## Which of the cadmium-doped crystals has the wanted change in volume per atom

The target was a change in volume per atom of 2.3 %, within 0.1 %. The candidates were 8 cadmium-doped crystals. I calculated one at a time, with PET-OMat-S in UPET 0.3.1. Earlier calculations give the distance to the site's neighbours for each candidate:

```
candidate  crystal structure                                                             defect  mean distance to neighbours (Å)
Zr2Au                 I4/mmm                                         Cd-doped, cell of 27 atoms                           3.1043
Al3Cu                  P-3m1                                         Cd-doped, cell of 36 atoms                           2.8662
SnSe               rock salt                                         Cd-doped, cell of 32 atoms                           2.9620
MgW                     Cmmm  Cd-doped, −1% biaxial strain in the (010) plane, cell of 36 atoms                           2.9908
ZnGa2O4               spinel                                         Cd-doped, cell of 28 atoms                           2.2292
Rb3AuO2                 R-3c                                         Cd-doped, cell of 24 atoms                           2.0270
TiAlCo2              Heusler                                         Cd-doped, cell of 32 atoms                           2.6126
Ga2InN3                   Cm                                         Cd-doped, cell of 24 atoms                           2.2207
```

For cadmium-doped crystals, earlier results show a clear trend. A larger distance to the site's neighbours usually means a smaller change in volume per atom. So I picked candidates with that in mind.

1. Cd-doped SnSe came first, with a result of -0.8 %.
2. The value was too low, so the next candidate needed a smaller distance to the site's neighbours. Cd-doped Rb3AuO2 has 2.0270 Å. Its result was 3.3 %.
3. A straight line through the two latest results hits the target at a distance to the site's neighbours of about 2.2550 Å. The best match left is Cd-doped ZnGa2O4, at 2.2292 Å, and it gave 3.2 %.
4. That is too high, so I picked a crystal with a larger distance to the site's neighbours: Cd-doped TiAlCo2, at 2.6126 Å. It gave 1.4 %.

The search came up empty after four runs. For a target of 2.3 %, the results and the search rule say the distance to the site's neighbours should lie between 2.2292 Å and 2.6126 Å. No untried candidate does. Cd-doped TiAlCo2 was the closest, at 1.4 %.